We have 9 crystals that contain oxygen to choose from. We want one with a volume per atom of 12.032 Å³, give or take 0.100 Å³. Each candidate is calculated in turn with PBEsol in the unnamed code. Each candidate comes with a known mean atomic mass, listed here:

```
candidate	structure	mean atomic mass (u)
BaZr2PbO6	P4/mmm	62.3
SrCuPbO3	C2/c	67.7
NaCuRe2O8	I-4	48.9
SrCaPt3O8	R3m	64.7
SrCaSn2O6	Amm2	46.1
ScGaSiGeO7	P1	29.8
NbV3O8	Cmmm	31.1
Si2GeSnO8	P3m1	31.3
K2NbRuO6	Fm-3m	36.8
```

Earlier results for crystals that contain oxygen show that those with a higher mean atomic mass mostly have a larger volume per atom. We use this to guide the choice.

1. First candidate: SrCaSn2O6. Its volume per atom is 13.308 Å³.
2. The result is too high. We move to a lower mean atomic mass and take K2NbRuO6 (36.8 u). It gives 12.006 Å³.

The search is over after two runs: this crystal is the one we were looking for.